The aim was to find the biaxial strain in its plane that brings the film height of HfTiAs2Br2 (single layer) to 3.218 Å, within 0.006 Å. The calculations used PBE in GPAW. No setting other than 0, +1, +2 and +4 % is accessible to the calculations.

At 0 %, the first calculation gave 3.251 Å. Starting at the limit of the range, the first run gave too high a value. The remaining settings all lie on one side of it. Of these, +2 % comes next. Its run gives 3.188 Å. A straight line through the last two runs reaches the target at about +1.0 %. The nearest available setting is +1 %, which gave 3.219 Å. This meets the tolerance. In total, the search required three runs.

The following table summarizes every run in the sequence in which it was carried out.

| strain (%) | height (Å) |
|---|---|
| 0 | 3.251 |
| 2 | 3.188 |
| 1 | 3.219 |